We ask at which biaxial strain in the (001) plane the density of AlFe (CsCl type) reaches 5.84 g/cm³, within 0.01 g/cm³, and answer with PBE calculations in VASP. Runs are available at -2, -1, 0, +1 and +2 % and at no other setting.

The first run, at 0 %, gives 5.79 g/cm³.

With the value too low, the study turns to the side that the physics favours, because stretching a crystal usually lowers its density. It runs -2 % and obtains 5.90 g/cm³.

The last two runs define a straight line that hits the target at about -0.9 %. We calculate at the nearest available setting, -1 %, which gives 5.85 g/cm³.

The result lies within the tolerance, which ends the search after three runs.

The following table records all runs of this study in the sequence in which we perform them.

\begin{tabular}{lr}
\hline
strain (\%) & density (g/cm³) \\
\hline
0 & 5.79 \\
-2 & 5.90 \\
-1 & 5.85 \\
\hline
\end{tabular}